**Setting the band gap of BaTiO3 (Amm2) through the shear strain between [100] and [001]**

The goal is a band gap of 2.29 eV for BaTiO3 (Amm2), within 0.01 eV. We look for the shear strain between [100] and [001] that gives it. The runs use PBEsol in the unnamed plane-wave code. There are runs at 0, +1.12, +2.25 and +3.38 %. Those are the only settings we can use.

We start at 0 %. The result is 2.15 eV. At the extreme setting used first, the computed value is too low. The remaining settings lie on a single side, and +2.25 % is taken next. It gives 2.26 eV. The last two runs define a straight line. That line reaches the target around +2.9 %. So we go to +3.38 %, which gives 2.29 eV. This is close enough to 2.29 eV. We are done, after three runs.